We seek a crystal with a minimum direct gap of 1.74 eV, within 0.09 eV, among 13 crystals that contain tellurium. Each candidate is calculated in turn with G0W0@PBE, using VASP 6.6.1. The atomic positions and cell shapes had been optimised with PBE in advance. The table below lists the candidates together with their mean atomic mass, which is already known.

```
candidate             mean atomic mass (u)
Na2Te (antifluorite)                  57.9
TeO3 (R-3c)                           43.9
HfTeO4 (Cmmm)                         61.7
Mg3TeSeS (P3m1)                       51.9
Zn2CdTe3 (P3m1)                      104.3
Ba2TeO (R-3m)                        104.6
Ge2TeS (Pm)                           76.2
Tl3SbTe3 (R3m)                       159.7
SnPbTeS (R3m)                        121.4
GeTe (rock salt)                     100.1
ZnCdTeSe (Pmm2)                       96.1
Mg5Te3Se2 (C2/m)                      66.2
SnTeO4 (Cmmm)                         51.7
```

Among crystals that contain tellurium, a higher mean atomic mass mostly goes with a smaller value of the minimum direct gap, according to earlier results. The search uses this relation.

1. The first candidate is SnTeO4. Its minimum direct gap comes out as 2.39 eV.
2. The value exceeds the target, so the search moves to a higher mean atomic mass. The next candidate, Mg5Te3Se2, has 66.2 u. It yields 1.69 eV.

This crystal meets the target of 1.74 eV within the tolerance. Two runs were needed in total.